# Choice of biaxial strain in the (001) plane for a required in-plane stress in Ca3Hf3Cd2C2 (P-4m2)

The in-plane stress of Ca3Hf3Cd2C2 (P-4m2) depends on the biaxial strain in the (001) plane. Target: -5.9 GPa, tolerance 0.5 GPa. Each run is a PBEsol calculation in GPAW. The calculations cover -3, -1.5, +1.5 and +3 %. No other settings are available.

Run 1 at +1.5 % gives 2.4 GPa. It is known that more stretching needs more tensile stress. The value is too high, so -3 % is the next setting. It gives -5.7 GPa. The target was -5.9 GPa. This result is within the tolerance, so the search stops.